Which of these 13 films that contain scandium reaches an ionisation energy of 6.60 eV (within 0.10 eV)? We check one candidate after another with PBEsol calculations in GPAW 26.7.0.

Here is the band gap of each candidate, taken from earlier calculations.

| candidate | crystal structure | film | band gap (eV) |
|---|---|---|---|
| YScO3(100) | C2/m | 11.6 Å | 3.697 |
| ScAl2InO6(10-10) | P-3m1 | 11.2 Å | 1.913 |
| ScOF(010) | P2_1/c | 7.7 Å | 2.712 |
| Sc2AlN3(001) | I4/mmm | 6.5 Å | 0.664 |
| Sc2Si2O7(110) | C2/m | 15.2 Å | 4.095 |
| ScAlN2(001) | I4_1/amd | 8.4 Å | 1.239 |
| Y2ScAlO6(11-20) | P-6m2 | 5.3 Å | 2.971 |
| Li2ScBiS4(010) | C2/m | 7.6 Å | 2.288 |
| LuYSc3N5(100) | – | 10 Å, Lu at the surface | 0.250 |
| Sc2GeS4(100) | I-4m2 | 7.8 Å | 0.592 |
| YSc2In2N5(010) | Immm | 7.0 Å | 0.781 |
| ScAgS2(11-20) | R3m | 7.4 Å | 1.621 |
| ScTaO4(001) | C2/m | 6.5 Å | 3.865 |

Earlier results for films that contain scandium show that those with a larger band gap mostly have a higher ionisation energy. We use that to pick the next candidate.

1. First up is ScAl2InO6(10-10), with an ionisation energy of 5.78 eV.
2. That is too low. The next candidate, ScOF(010), has a larger band gap (2.712 eV) and gives 3.85 eV.
3. For ScOF(010), the value went the wrong way despite the rule of thumb. Clearly the band gap does not tell the whole story, but we keep going. To bring the value up, we choose a crystal with a larger band gap, namely ScTaO4(001) (3.865 eV). The result is 6.66 eV.

So this crystal matches within the tolerance, and the search stops here.